The biaxial strain in the (001) plane required for the density of Li2MnCoP2 (P-4m2) to reach 3.932 g/cm³, within a tolerance of 0.005 g/cm³, is located by a series of PBEsol runs in SIESTA. Calculations were restricted to -1, -0.5, 0, +0.5 and +1 %.

The first run, at 0 %, gives 3.987 g/cm³.

The current value was too high. Given that stretching a crystal usually lowers its density, a run at +1 % was carried out, and 3.933 g/cm³ was found. The tolerance is therefore satisfied, and the search was completed after two runs.